We search 16 crystals of three elements for an effective electron mass of 0.47 mₑ, within 0.05 mₑ, and calculate the effective electron mass for one candidate at a time with vdW-DF-C09 in SIESTA. From earlier calculations, I already know the band gap of every candidate:

```
candidate,band gap (eV)
LaScO3 (P-6m2),1.3
LiBiS2 (Amm2),0.6
ZrHfO4 (P-4m2),4.1
LaGaO3 (cubic perovskite),3.3
HfGe5N8 (Pm),1.4
TiSi4C5 (I-4m2),0.9
Ga5As2P3 (R3m),0.9
Mg3ZnO4 (C2/m),3.2
BaTiO3 (cubic perovskite),1.8
CdTiO3 (I4/mcm),1.8
Ge3Sn3N8 (Pm),0.3
GeSnN2 (Ima2),0.6
Cd4HgSe5 (Cm),0.3
GaBP2 (P3m1),0.3
TiGe2O6 (C2/c),3.0
Cd4HgTe5 (Cm),0.5
```

To choose the next candidate, I rely on earlier results for crystals of three elements: those with a larger band gap mostly have a larger effective electron mass.

We start with GeSnN2, whose effective electron mass comes out at 0.25 mₑ. Because the result is too low, we move to a larger band gap and choose LaScO3 (1.3 eV). Its result is 0.51 mₑ. That is close enough to 0.47 mₑ, and the search ends with this crystal.